## The band gap of films with (010) faces that contain nitrogen: locating a target value

The question to be answered is which of 12 films with (010) faces that contain nitrogen has a band gap of 2.5 eV, within 0.1 eV. The band gap is calculated for one candidate at a time with PBE in VASP 6.6.1. For each candidate, the mean nearest-neighbour distance has been calculated previously. These values are collected in the table.

```
candidate	crystal structure	film	mean nearest-neighbour distance (Å)
Ga2InN3(010)	Cm	10.0 Å	1.9648
Zr2CN(010)	C2/m	6.6 Å	2.1681
YSc4N5(010)	Immm	6.9 Å	2.2360
GaAl3N4(010)	Cm	4.7 Å	1.8411
HfTiVN3(010)	Imm2	6.5 Å	2.0729
B2AsN(010)	C2/m	6.5 Å	1.6106
AlAuC2N4(010)	C2/m	4.8 Å	1.4174
Hf2TiN3(010)	Immm	4.5 Å	2.1765
Sc2AlInN4(010)	C2/m	4.8 Å	2.0325
Sc2GaN3(010)	Immm	4.5 Å	2.1410
Sc3InN4(010)	C2/m	8.1 Å	2.1574
AlBN2(010)	Cm	4.0 Å	1.5258
```

Among films with (010) faces that contain nitrogen, a larger mean nearest-neighbour distance has mostly been found to go with a smaller band gap. The choice of candidates is guided accordingly.

The first candidate is Hf2TiN3(010), and its band gap is found to be 0.0 eV. Since the result falls short of the target, the next candidate should have a smaller mean nearest-neighbour distance. AlAuC2N4(010) is chosen (1.4174 Å), and 2.6 eV is obtained. Since the target of 2.5 eV is met within the tolerance, this crystal is taken as the answer.